Goal: the pressure at which CoPd3Si2Ge2 (Pm) has a density of 8.70 g/cm³, within 0.02 g/cm³. Calculations with LDA in VASP. Runs are possible only at 0, 3, 6 and 9 GPa.

Beginning at 0 GPa: 8.55 g/cm³. So far the value is too low. It is known that pressure raises the density, so the next run uses 6 GPa and gives 8.82 g/cm³. By a linear estimate the target lies at about 3.3 GPa. Next run at 3 GPa, the nearest setting: 8.69 g/cm³. This is within tolerance, and the search ends after three runs.